## Target lattice parameter c in crystals of the WC type

Using PET-OMat-S in UPET, the lattice parameter c is calculated for candidates from 12 crystals of the WC type in turn until one lies within 0.070 Å of 4.291 Å. The candidates and their known mean atomic mass are as follows.

```
candidate,mean atomic mass (u)
TiS,40.0
CuRu,82.3
NiPt,126.9
PtRu,148.1
HfS,105.3
TiC,29.9
ZrS,61.6
MgHf,101.4
AgAu,152.4
LiHg,103.8
AlP,29.0
LiC,9.5
```

For crystals of the WC type, earlier results link a higher mean atomic mass with a larger lattice parameter c in most cases. Candidates are picked on that basis. The first calculation, for TiC, yields a lattice parameter c of 2.712 Å. The result is too low, so the next candidate has a higher mean atomic mass: HfS, at 105.3 u. It gives 3.442 Å. To bring the value up, AgAu is calculated next, with a higher mean atomic mass of 152.4 u. It yields 4.779 Å. Fitting a straight line to the last two points gives a target mean atomic mass near 135.2 u. NiPt, with 126.9 u, is the nearest candidate left and gives 4.256 Å. This is within the tolerance. The search ends after four runs with this crystal.